## Screening crystals of space group Cmm2 that contain tungsten by shear modulus

Which of 15 crystals of space group Cmm2 that contain tungsten has a shear modulus of 60 GPa, within 3 GPa? The shear modulus is calculated with PET-OMat-S in UPET 0.3.1, one candidate at a time.

Below is the mean nearest-neighbour distance for each candidate, as found in earlier calculations.

| candidate | mean nearest-neighbour distance (Å) |
|---|---|
| Nb2WMo3 | 2.738 |
| Ta2W3Mo | 2.751 |
| Nb2RuWO8 | 2.019 |
| W3Mo5 | 2.740 |
| TaNbW2 | 2.763 |
| TiIr2WO8 | 1.951 |
| TaW2Mo | 2.744 |
| TaWMo2Si8 | 2.627 |
| TaAgW2 | 2.747 |
| Nb2IrWO8 | 2.027 |
| Nb3W4Mo | 2.754 |
| Ta5W3 | 2.774 |
| WMoSi2Ge2 | 2.647 |
| TaNbWMo3 | 2.754 |
| TaNbW2Si8 | 2.648 |

Earlier results for crystals of space group Cmm2 that contain tungsten show that those with a larger mean nearest-neighbour distance mostly have a lower shear modulus. This guides the choice of candidate.

The first candidate is W3Mo5, with a shear modulus of 123 GPa. Above the target. Ta5W3 has a larger mean nearest-neighbour distance, 2.774 Å, and gives 60 GPa. This crystal meets the target of 60 GPa, and the search ends after two runs.